We looked for a crystal among 9 crystals that contain sodium whose Young's modulus is 33.3 GPa, with a tolerance of 6.0 GPa. Each candidate was calculated in turn with SevenNet-0 in SevenNet. Earlier calculations give us the formation energy of each candidate, listed in the following table.

\begin{tabular}{lrr}
\hline
candidate & structure & formation energy (eV/atom) \\
\hline
ThNa2F6 & P-62m & -3.5340 \\
NaYBi & I4/mmm & -0.4903 \\
Na3LiTa4O12 & R32 & -2.6856 \\
NaLiH4Cl2O2 & Cmcm & -1.4015 \\
Na5LiF6 & P-3m1 & -2.7237 \\
ThNaCuS3 & Cmcm & -1.3956 \\
Rb3NaMg4F12 & Im-3m & -3.2111 \\
NaLaZr2O6 & P4/mmm & -3.1191 \\
NaLi4Ag3S4 & P-43m & -0.7899 \\
\hline
\end{tabular}

For crystals that contain sodium, a higher formation energy usually goes along with a lower Young's modulus, based on earlier results. This helped us choose the next candidate.

First we calculated NaYBi: 12.1 GPa. The result is too low. NaLi4Ag3S4, with a formation energy of -0.7899 eV/atom, is a candidate with a lower formation energy, and it gives 36.2 GPa. So this is the crystal we were looking for.